## Finding the pressure that gives Zn2GeSnN4 (Pc) a chosen volume per atom

We want the volume per atom of Zn2GeSnN4 (Pc) at 12.38 Å³, within 0.03 Å³. Calculations with PBE in the unnamed code tell us which pressure achieves this. We restrict the search to 0, 2.5, 5 and 7.5 GPa, since these are the only settings at which a run is possible.

We start with 0 GPa and obtain 12.79 Å³. So far the result is too high. We know that pressure lowers the volume per atom. This points us to 2.5 GPa, and the run there gives 12.58 Å³.

If we draw a straight line through the last two results, it hits the target near 4.9 GPa. At 5 GPa, the nearest setting, we obtain 12.39 Å³. This result meets the target within the tolerance, and the search ends.